## Finding a suitable band gap among crystals that contain hafnium

In this example we search 13 crystals that contain hafnium for one with a band gap of 2.76 eV, within 0.10 eV. Each candidate's band gap is calculated in turn with r2SCAN in VASP. Before we begin, it helps to look at the mean nearest-neighbour distance of each candidate, known from earlier calculations.

| candidate | mean nearest-neighbour distance (Å) |
|---|---|
| Hf3Ge4Sn (P-43m) | 2.6414 |
| HfTiO4 (P2_1) | 1.9888 |
| Hf2SnPbO6 (Amm2) | 2.0717 |
| Hf3Si3N8 (P31c) | 1.8165 |
| HfVW2O8 (P-4m2) | 1.9708 |
| ZrHf2GeO8 (Cmmm) | 1.9839 |
| HfGeO4 (I4_1/amd) | 1.8043 |
| HfTi2SiO8 (C2/m) | 1.8649 |
| HfZnBi (Pmmn) | 2.9383 |
| ZrHf2SiO8 (Pm) | 1.9488 |
| ZrHf2W2N5 (Imm2) | 2.1934 |
| HfTa2Ge6 (C222) | 2.6762 |
| HfTiMo2Si4 (Pm) | 2.5067 |

Earlier results for crystals that contain hafnium show that those with a larger mean nearest-neighbour distance mostly have a smaller band gap. We use this to guide our choice.

We begin with HfGeO4, which gives a band gap of 4.96 eV. Since the value is too high, we look for a larger mean nearest-neighbour distance. ZrHf2W2N5 has 2.1934 Å, and its result is 0.00 eV. Using a linear estimate from the last two results, the target should lie at a mean nearest-neighbour distance of about 1.9769 Å. The nearest candidate left is HfVW2O8, at 1.9708 Å, which gives 0.00 eV. The result is below the target, so the next candidate should have a smaller mean nearest-neighbour distance. We choose Hf3Si3N8, with 1.8165 Å, and get 2.79 eV. The result is near enough to 2.76 eV, and this crystal is the one we wanted.